### Search over pressure for a target lattice parameter a of GaInAsP (Pmm2)

Calculations with PBEsol in VASP 6.6.1 were used to find at which pressure the lattice parameter a of GaInAsP (Pmm2) came to 4.013 Å, within 0.002 Å. The settings open to the runs were limited to 0, 0.5, 1 and 2 GPa.

The first run, at 0 GPa, gave 4.052 Å. At this point the result was too high. It is known that pressure usually shortens the lattice parameters, so the search moved to 0.5 GPa. This gave 4.042 Å.

A linear estimate from the last two runs put the target at about 1.95 GPa, so the next run was at 2 GPa, the closest setting available. It gave 4.013 Å. This met the target within the tolerance. In all, three runs were made.